Among 14 crystals of four elements, one with an effective hole mass of 0.51 mₑ to within 0.07 mₑ is sought. Candidates are calculated one after another, using PBEsol in VASP.

The band gap of each candidate is known from earlier calculations and is listed below.

```
candidate           band gap (eV)
ZnSi2SnO7 (C2)              3.027
MgIn4HgS8 (F-43m)           0.863
MgCdTeS (Pmm2)              1.080
Li2MoGeO6 (R-3)             2.382
Al5Sb3AsP (R3m)             0.302
Lu2CdSiO6 (R-3)             3.112
Be2GaCuS4 (I-42m)           2.115
LuAlGa2Se6 (R3)             0.515
Hf2SiGe3N8 (R-3m)           2.119
LaIn2AsO6 (P-3m1)           1.180
Cs2Pb2I3Br3 (Pmmm)          1.108
CaSc2ZrO6 (I-42m)           2.668
NaCdHBr2 (Pmmm)             1.460
Zn2BeSeS2 (Imm2)            2.553
```

Among crystals of four elements, a larger band gap has in earlier results mostly gone with a larger effective hole mass, and the choice is made accordingly.

For the first candidate, CaSc2ZrO6, the effective hole mass comes out as 1.07 mₑ. Since the value exceeds the target, the search moves to a smaller band gap and takes Be2GaCuS4 (2.115 eV). Its result is 0.55 mₑ. The value is within the tolerance of the target, so this is the crystal that was looked for, and two runs were needed.